At what biaxial strain in the (001) plane does the minimum optical phonon frequency of Li2O (antifluorite) reach 350 cm⁻¹, within 3 cm⁻¹? We answer this with SevenNet-l3i5 calculations in SevenNet. We can carry out calculations at 0, +1.2, +2.4 and +3.6 %, and at no other settings.

A first calculation at +3.6 % yields 314 cm⁻¹. The opening run used the end setting and fell short. Only one side of the range is left to try, so the next run uses +1.2 %, giving 351 cm⁻¹.

Close enough to 350 cm⁻¹, so the search is complete. By interpolation, the value 350 cm⁻¹ itself lies at about +1.26 %.